Of 15 crystals that contain titanium, which reaches an elastic constant C11 of 145.5 GPa, within 20.0 GPa? Calculations with MACE-MPA-0 in MACE answer this, one candidate at a time. Earlier calculations give the volume per atom for each candidate, as follows.

| candidate | structure | volume per atom (Å³) |
|---|---|---|
| Ti2V2SiGe | P4mm | 14.7 |
| TiIn3O6 | R3 | 12.6 |
| TiSi | rock salt | 16.1 |
| Sr3TiNb2O9 | P-3m1 | 13.2 |
| NaTi2BiO6 | P4/mmm | 11.9 |
| LiTi2Se4 | spinel | 22.1 |
| TiTaC2 | P4/mmm | 10.7 |
| TiAlBi2O6 | P4/mmm | 11.8 |
| CaEuTi2O6 | P4/mmm | 12.0 |
| Ti2NbCN2 | P3m1 | 10.2 |
| Ti2ZnCdO6 | R3 | 11.4 |
| Hf2TiCN2 | I4mm | 11.3 |
| RbTiCuN2 | P-4m2 | 17.1 |
| TiTaCo6 | P4/mmm | 11.9 |
| Ti3AlCo4 | Im-3m | 12.7 |

For crystals that contain titanium, earlier results link a larger volume per atom to a lower elastic constant C11 in most cases. The choice follows this rule.

1. CaEuTi2O6 is calculated first and gives 329.1 GPa.
2. This is too high, so the next candidate has a larger volume per atom: TiSi, with 16.1 Å³. It gives 281.6 GPa.
3. The value lies above the target, so RbTiCuN2 is chosen for its larger volume per atom, 17.1 Å³. It yields 139.7 GPa.

The result is within the tolerance. This crystal is the one sought, found after three runs.